**Looking for the right formation energy among crystals that contain hafnium**

We're looking among 12 crystals that contain hafnium for one with a formation energy of −0.8364 eV/atom, to within 0.1000 eV/atom. We work through them one by one, using r2SCAN+rVV10 in VASP 6.6.1.

Let's start from what we have: the mean nearest-neighbour distance of every candidate, known from earlier calculations.

```
candidate           mean nearest-neighbour distance (Å)
ZrHfGe2O8 (I-4m2)                                1.8171
HfN (rock salt)                                  2.2524
HfRu (CsCl type)                                 2.7869
HfTiS4 (P3m1)                                    2.4825
Hf4SeS7 (P3m1)                                   2.5445
Hf2TeSe2S (P3m1)                                 2.6588
ZrHfO4 (I-4m2)                                   2.0591
HfTaTe4 (P2/m)                                   2.8226
Hf3C2 (R-3m)                                     2.2569
Hf3NbO8 (Pm-3m)                                  2.1681
Ba2HfTiO6 (P4/mmm)                               2.1774
HfWSe4 (P3m1)                                    2.6036
```

So to pick the next candidate, we lean on what earlier results show for crystals that contain hafnium: those with a larger mean nearest-neighbour distance mostly have a higher formation energy.

Our first calculation is for ZrHfGe2O8, and it gives −2.8855 eV/atom.

This is too low. A crystal with a larger mean nearest-neighbour distance is next. This is Hf3C2, with a mean nearest-neighbour distance of 2.2569 Å. It gives −0.9765 eV/atom.

Too low. Next is Hf4SeS7, whose mean nearest-neighbour distance is larger at 2.5445 Å, and it gives −1.8448 eV/atom.

So Hf4SeS7 took us further from the target, even though mean nearest-neighbour distance said otherwise. Mean nearest-neighbour distance is only a rough guide, and the search continues. Since the result is below the target, we pick HfTaTe4 with its larger mean nearest-neighbour distance of 2.8226 Å. That gives −0.6565 eV/atom.

Fitting a straight line through the last two results, we'd want a mean nearest-neighbour distance of roughly 2.7805 Å. HfRu comes closest among the rest at 2.7869 Å. It gives −0.9008 eV/atom.

So this is the crystal we were looking for.